This search looks for the biaxial strain in the (010) plane at which the volume per atom of Fe3Co2 (C2/m) comes to 11.396 Å³, within 0.020 Å³. Each run uses PBE in VASP 6.6.1. Only the values -1, 0, +1 and +2 % can be sampled in the calculations.

A first run at 0 % yields 11.479 Å³. The value is too high at this point. We moved to -1 %, since stretching a crystal usually gives it more volume. The new value is 11.385 Å³.

With 11.385 Å³ at -1 %, the target of 11.396 Å³ is met. In total, two runs were made. Between the runs, an interpolation puts the exact value of 11.396 Å³ at about -0.88 %.